At which biaxial strain in the (0001) plane does the mean nearest-neighbour distance of Cs2ClF (R-3m) reach 3.1580 Å, within 0.0020 Å? To answer this, we ran r2SCAN calculations in GPAW 26.7.0. Keep in mind that results exist only at -1.2, 0, +1.2 and +2.4 %.

A first calculation at 0 % comes out at 3.1628 Å.
So far the result is too high. We know that stretching a crystal usually moves its atoms apart, so the search moves to −1.2 %. That run gives 3.1510 Å.
Neither −1.2 % nor 0 % gives a result within the tolerance, although the target of 3.1580 Å lies between them and no setting sits in between. The best available is 0 %, which gives 3.1628 Å. Drawing a straight line between the two results, the target would be reached at roughly −0.5 %.